In this example we had 12 crystals that contain titanium and wanted to find one with a formation energy of -1.72 eV/atom, within 0.09 eV/atom. We calculated the formation energy with r2SCAN in GPAW, one candidate at a time. The table below lists the mean atomic mass of each candidate, which was already known before the search.

| candidate | structure | mean atomic mass (u) |
|---|---|---|
| Ti2Ta2Cu5Ag | P4mm | 88.3 |
| TiNbSiGe | Pmm2 | 60.4 |
| Ti3NbSi4Ge4 | C2 | 53.3 |
| Ba3Ti2SnO9 | Cmm2 | 51.4 |
| Ti2TaW3 | P3m1 | 138.0 |
| K2TiCl6 | Fm-3m | 37.6 |
| ZrTi6C2N5 | Cm | 33.7 |
| TiHg | P4/nmm | 124.2 |
| TiGaNi | P-62m | 58.8 |
| Ti2AlBiO6 | P4/mmm | 42.8 |
| TiNbGe2 | Cmmm | 71.5 |
| Zr2TiNb3 | P-6m2 | 84.8 |

We used a trend seen in earlier results for crystals that contain titanium: those with a higher mean atomic mass mostly had a higher formation energy. This guided which candidate we picked.

1. The first candidate was Ti2Ta2Cu5Ag, and its formation energy came out as 0.04 eV/atom.
2. We were above the target. Following the rule of thumb, we tried ZrTi6C2N5, whose mean atomic mass of 33.7 u is lower. The result was -1.68 eV/atom.

Its result fell within the tolerance of the target, and we ended the search after two runs.